The goal is the biaxial strain in the (0001) plane that brings the band gap of Zn6SeS5 (P3m1) to 2.728 eV, with a tolerance of 0.006 eV. The runs use HSE06@PBE in GPAW. All calculations use structures relaxed beforehand with PBEsol. Our setup supports runs at -3, -2, -1 and 0 % only.

At 0 %, the first calculation yields 2.740 eV. An extreme setting gives the first value, and that value is too high. The search therefore continues on the one remaining side with -2 %, which returns 2.690 eV. Between -2 % and 0 % the result crosses the target, so we run at -1 % and get 2.725 eV. This value falls within the tolerance, and the search concludes. To reach exactly 2.728 eV, interpolation between the runs suggests a setting of about -0.80 %.